Target: maximum gap near the Fermi level of 2.339 eV, tolerance 0.040 eV. Candidates: 9 point defects in crystals that contain gallium. Method: r2SCAN. Program: VASP 6.6.1. Calculations are made one candidate at a time. Table: distance to the site's neighbours of each candidate, taken from earlier calculations.

```
candidate    crystal structure                      defect  mean distance to neighbours (Å)
Ga4InP5                    R3m                      25% Zn                           2.3735
Ga3In2As4P                 R3m  Sn-doped, cell of 30 atoms                           2.6629
AlGa4As4P                  R3m  Sb-doped, cell of 30 atoms                           2.5832
Ga7Te10                    R32   I-doped, cell of 34 atoms                           2.8916
AlGaIn2Sb4                Amm2  Mg-doped, cell of 32 atoms                           2.7733
Al2GaIn2Sb5               Imm2  Sn-doped, cell of 30 atoms                           2.8704
AlGa2N3                   P3m1                     4.17% C                           1.9573
MgGa2SnAs4               I-42m  Hg-doped, cell of 40 atoms                           2.6384
AlGaSbAs                  Pmm2  Zn-doped, cell of 32 atoms                           2.5426
```

Selection rule, valid for point defects in crystals that contain gallium: a larger distance to the site's neighbours mostly indicates a smaller maximum gap near the Fermi level, according to earlier results.

The search begins with Zn-doped AlGaSbAs, which gives 0.501 eV.

To raise the result, AlGa2N3 with 4.17% C is chosen, whose distance to the site's neighbours is smaller (1.9573 Å). Its value is 2.358 eV.

This crystal is the one sought, and the search ends.